The question here is which biaxial strain in the (0001) plane brings the volume per atom of Ga3InSe2S2 (P3m1) to 25.303 Å³ within 0.050 Å³, and we address it with PBE+D3(BJ) in GPAW 26.7.0. Because the runs could be performed only at 0, +1, +2 and +3 %, the search for the wanted value is restricted to these settings.

The first run, at 0 %, gives 24.276 Å³. The value so far was too low. Because stretching a crystal usually gives it more volume, the next run used +2 %, which gave 24.953 Å³. Following a linear estimate of about +3.0 % from the last two runs, we take the closest available setting, +3 %, which gives 25.280 Å³. This meets the target of 25.303 Å³ within the tolerance, and the search stops.